**Selection of a crystal with a given surface energy from a set of films with (11-20) faces**

Which of 10 films with (11-20) faces has a surface energy of 0.853 J/m², to within 0.050 J/m², is determined by calculating one candidate after another with r2SCAN in VASP 6.6.1.

The candidates are listed below together with their mean nearest-neighbour distance, taken from earlier calculations.

| candidate | crystal structure | film | mean nearest-neighbour distance (Å) |
|---|---|---|---|
| In4CdP4Se(11-20) | R3m | 6.3 Å | 2.5267 |
| ZrHfSe4(11-20) | R-3m | 4.9 Å | 2.6171 |
| Zr2CN(11-20) | R-3m | 4.9 Å | 2.2500 |
| B3SbAs2(11-20) | P3m1 | 5.2 Å | 2.0764 |
| CdHgSeS(11-20) | R3m | 8.5 Å | 2.5205 |
| BaMgC2O6(11-20) | R-3m | 5.0 Å | 1.4932 |
| AlSb(11-20) | wurtzite | 10.9 Å | 2.6538 |
| MgZnSeS(11-20) | P3m1 | 6.0 Å | 2.3653 |
| AlGa3InP5(11-20) | R3m | 7.8 Å | 2.3497 |
| Cs2O(11-20) | R-3m | 8.3 Å | 2.6712 |

The choice of the next candidate was guided by earlier results for films with (11-20) faces, according to which the surface energy mostly falls as the mean nearest-neighbour distance rises.

For AlSb(11-20), the first candidate, the surface energy is calculated to be 0.591 J/m². A crystal with a smaller mean nearest-neighbour distance is required because the result lies below the target. In4CdP4Se(11-20), with a mean nearest-neighbour distance of 2.5267 Å, is calculated next and gives 0.688 J/m². A linear estimate from the two most recent results points to a mean nearest-neighbour distance of about 2.3105 Å. The nearest remaining candidate is AlGa3InP5(11-20), with 2.3497 Å, for which 0.831 J/m² is obtained. This crystal is thus the one sought, and no further candidates were calculated. In total, three runs were made.